Screening crystals of space group I4/mmm by Fermi velocity

We calculate the Fermi velocity of 10 crystals of space group I4/mmm one by one with WC in FLEUR until one reaches 12.81 ×10⁵ m/s within 0.40 ×10⁵ m/s. We use crystal structures that were relaxed beforehand with r2SCAN. The mean atomic mass of each candidate is already known and appears in the following table.

\begin{tabular}{lr}
\hline
candidate & mean atomic mass (u) \\
\hline
VAl3 & 33.0 \\
AgTe2Se & 110.5 \\
AlAu2 & 140.3 \\
AlAg2 & 80.9 \\
InAg3 & 109.6 \\
Cr2Al & 43.7 \\
Cd & 112.4 \\
AlCu2 & 51.4 \\
Nb2W & 123.2 \\
AlNi2 & 48.1 \\
\hline
\end{tabular}

The choice follows a trend from earlier results for crystals of space group I4/mmm: where the mean atomic mass is higher, the Fermi velocity is mostly higher as well.

The search starts at AlCu2, whose Fermi velocity is 10.41 ×10⁵ m/s. The result is too low. A higher mean atomic mass points to AlAg2, with 80.9 u, and the calculation gives 11.82 ×10⁵ m/s. A straight line through the last two results puts the target at a mean atomic mass of about 101.6 u. Of the remaining candidates, InAg3 comes closest, with 109.6 u, and gives 12.61 ×10⁵ m/s. The value lies within the tolerance, so this is the crystal in question and no further candidates need checking.